**Search for a target effective hole mass among crystals that contain tin**

Which of 10 crystals that contain tin has an effective hole mass of 0.31 mₑ, within 0.05 mₑ? To answer this, the effective hole mass is calculated for one candidate at a time with rev-vdW-DF2 in VASP. Known from earlier calculations, the minimum direct gap of the candidates is as follows.

```
candidate  structure  minimum direct gap (eV)
SnPbO2          Pma2                    1.862
SnPS3            R-3                    1.583
PbSnS2          P3m1                    0.870
GeSnPb2S4         Pm                    1.052
AlSnPS          P3m1                    0.730
SnS             Pnma                    0.944
ZnSnSeS          R3m                    0.898
Sn3PbO4           Cm                    1.525
SnPbO2            Cm                    1.544
SnPbO2          P4mm                    1.891
```

Previous results show a trend within crystals that contain tin: a larger minimum direct gap mostly goes with a larger effective hole mass. The search uses this to choose. As a starting point, SnPbO2 (Cm) is calculated, giving an effective hole mass of 1.53 mₑ. A smaller minimum direct gap is needed after this high result, and AlSnPS, at 0.730 eV, is calculated next, giving 0.32 mₑ. That crystal meets the target of 0.31 mₑ, and the search stops here.